# Finding the pressure that gives NbAs (I4_1md) a target Debye temperature

The study seeks the pressure at which NbAs (I4_1md) has a Debye temperature of 410.95 K, within 3.00 K. We run PET-OMAD-S in UPET to find it. Runs are available at 0, 2.5, 5 and 10 GPa and at no other setting.

A first calculation at 0 GPa gives 392.77 K. Because the first run sits at an extreme setting and falls short of the target, every remaining candidate lies on one side of it. The next run uses 5 GPa and yields 405.13 K.

The last step goes the right way but not far enough, so we continue to 10 GPa. It gives 418.25 K. No available setting meets the tolerance. The neighbouring settings 5 GPa and 10 GPa bracket the target of 410.95 K, yet both miss it. Of the two, 5 GPa comes closest at 405.13 K. Linear interpolation places the target at about 7.2 GPa.